**Adjusting pressure to reach a chosen lattice parameter c in Sc3InO6 (Pm)**

Aim: find the pressure at which the lattice parameter c of Sc3InO6 (Pm) reaches 6.33 Å, within 0.01 Å. Calculations with r2SCAN in VASP 6.6.1 answer this. The available settings are 0, 2, 4 and 8 GPa. No other setting can be run.

The first run, at 0 GPa, gives 6.45 Å. The value is too high. We know that pressure usually shortens the lattice parameters. So we move to 2 GPa. The result is 6.42 Å. From the last two runs, a straight line puts the target at about 8.0 GPa. At 8 GPa, the closest setting, the run gives 6.33 Å. This is close enough. The search stops.